Among 13 films with (100) faces, which has an ionisation energy of 6.5 eV? We accept a deviation of 0.1 eV. The ionisation energy comes from r2SCAN+rVV10 calculations in VASP 6.6.1, one candidate at a time. The structures were relaxed beforehand with PBEsol.

Each candidate's band gap, taken from earlier calculations:

```
candidate,crystal structure,film,band gap (eV)
TiO2(100),C2/m,11.7 Å,3.250
LaTeF(100),P4/nmm,10.6 Å,1.571
BaTe3(100),P-42_1m,15.8 Å,1.085
Al5As3P2(100),I-4m2,4.0 Å,2.264
MgHg4Te5(100),I-4m2,4.6 Å,1.594
Li2SnO3(100),Cmc2_1,15.1 Å,2.749
ZrO2(100),P4_2/nmc,9.0 Å,3.485
CsInSe3(100),P2_1/c,8.0 Å,2.198
SnSiO4(100),P-42_1m,4.5 Å,3.256
BaZnAsF(100),P4/nmm,8.4 Å,1.343
YAgTe2(100),P-42_1m,17.3 Å,0.921
SnPb4Se5(100),I4/mmm,4.3 Å,1.561
Ga2O3(100),C2/m,17.9 Å,2.867
```

For films with (100) faces, earlier results show that a larger band gap mostly goes with a higher ionisation energy. This guides the choice. Starting with CsInSe3(100), we obtain 4.9 eV. Since the value is too low, the next candidate has a larger band gap. That is TiO2(100), with 3.250 eV. Its result is 7.9 eV. Assuming a straight line through the last two results, the target lies at a band gap of about 2.759 eV. We pick Li2SnO3(100), whose band gap of 2.749 eV is closest, and get 6.5 eV. So this crystal is the one. The search took three runs.